Which of the films that contain nitrogen has the band gap I need

The question is which of 13 films that contain nitrogen has a band gap of 2.189 eV, within 0.090 eV. I calculated candidates one at a time using PBE in VASP. The table below gives the mean nearest-neighbour distance of each candidate, taken from earlier calculations.

| candidate | crystal structure | film | mean nearest-neighbour distance (Å) |
|---|---|---|---|
| AlInSbN(11-20) | R3m | 3.9 Å | 2.09 |
| Zr3CN2(10-10) | P-3m1 | 5.7 Å | 2.09 |
| InBPN(11-20) | R3m | 5.1 Å | 1.75 |
| TaW2CN2(010) | Amm2 | 4.4 Å | 2.09 |
| Zr2NbN3(10-10) | P-3m1 | 5.6 Å | 2.09 |
| AlB2N3(100) | Imm2 | 5.5 Å | 1.56 |
| ZnSiN2(100) | Pna2_1 | 5.3 Å | 1.73 |
| In2PN(11-20) | P3m1 | 5.8 Å | 2.24 |
| Ti2N2O(010) | Cmc2_1 | 12.1 Å | 1.83 |
| AlGa2P2N(100) | Imm2 | 7.3 Å | 2.13 |
| Sc3Al2BN6(11-20) | – | 9 Å, B at the surface | 1.89 |
| AlGaIn2N4(11-20) | P3m1 | 5.1 Å | 1.94 |
| ZnGeN2(100) | Pna2_1 | 5.5 Å | 1.82 |

In earlier results for films that contain nitrogen, the band gap is mostly smaller when the mean nearest-neighbour distance is larger. This trend guides the choice.

For TaW2CN2(010), the first one I calculated, the band gap is 0.000 eV. To bring the value up I chose AlB2N3(100), with a smaller mean nearest-neighbour distance (1.56 Å). It gives 2.654 eV. Drawing a straight line through the last two results points to a mean nearest-neighbour distance near 1.65 Å. I ran ZnSiN2(100), with 1.73 Å, and got 2.149 eV. That is close enough to 2.189 eV, so the search ends with this crystal.